### Setting the volume per atom of V2O5 (P2_1/m) by means of the biaxial strain in the (001) plane

Calculations with VASP at the SCAN+rVV10 level were used to find the biaxial strain in the (001) plane for which the volume per atom of V2O5 (P2_1/m) lies within 0.02 Å³ of 11.17 Å³. I could run the calculations only at the following settings: -1.2, 0, +1.2 and +2.4 %.

The starting point was 0 %, where the value came out as 11.03 Å³. The last result was too low, and because stretching a crystal usually gives it more volume, the following run used +2.4 %. It returned 11.37 Å³.

The last two runs, joined by a straight line, point to about +1.0 %. I therefore calculated at +1.2 % and obtained 11.16 Å³. This falls within the tolerance, and the search was complete.